We ask at which share of As replaced by Te the maximum gap near the Fermi level of Al6SbAs4P (C222) reaches 1.09 eV, within 0.01 eV, and answer with LDA calculations in GPAW. All structures here are relaxed beforehand with r2SCAN. Here the calculation accepts only a few settings, namely 0, 6.25, 12.5 and 25 %.

We start with 12.5 % and obtain 0.98 eV. The result is below the target. To find the direction, we run at 6.25 % as well, and obtain 1.06 eV. The value approaches the target but does not reach it. At 0 %, further along, we get 1.09 eV. We are now within the tolerance, so no further run is needed. The search takes three runs in total.